Using VASP with PBE, we calculate the band gap of 16 crystals of space group I-4 one at a time, until one reaches 3.9 eV within 0.2 eV. The table below lists the volume per atom for each candidate, as known from earlier calculations.

```
candidate   volume per atom (Å³)
BaSrZrSnO6                 14.41
Mg4NbAlO8                  12.89
ZnCdSn2Sb4                 34.40
ZnIn2S4                    24.97
LiSiBO4                     9.72
InTlCu2Se4                 26.10
YScTa2O8                   11.93
InTlCu2S4                  22.45
ZnCdBi4S8                  26.85
TaOsP2O8                   10.18
Cu2HgSnS4                  22.02
Zr2HfTiO8                  11.24
Sc2CdS4                    27.58
Li2CuS2                    16.83
LuV2BiO8                   12.28
HfAg2PbSe4                 30.83
```

Earlier results for crystals of space group I-4 show that those with a larger volume per atom mostly have a smaller band gap. This guides the choice of candidates.

1. We start with ZnCdBi4S8, which gives 1.2 eV.
2. Below target, so we choose a smaller volume per atom. BaSrZrSnO6 (14.41 Å³) gives 3.8 eV.

This crystal is the one sought, so the search ends after two runs.